### On the biaxial strain in its plane required for a target film height in PbCl2 (single layer)

This section determines the biaxial strain in its plane at which the film height of PbCl2 (single layer) reaches 2.71 Å, within 0.01 Å. The answer is obtained from WC calculations in Quantum ESPRESSO. The available runs are restricted to the settings 0, +1.5, +3 and +4.5 %.

A first calculation at +3 % gives 2.81 Å. This is above the target, and a single run does not show in which direction to move. A second run is therefore made at +4.5 %. It gives 2.71 Å. The result agrees with the target of 2.71 Å within the tolerance, so no further run is needed.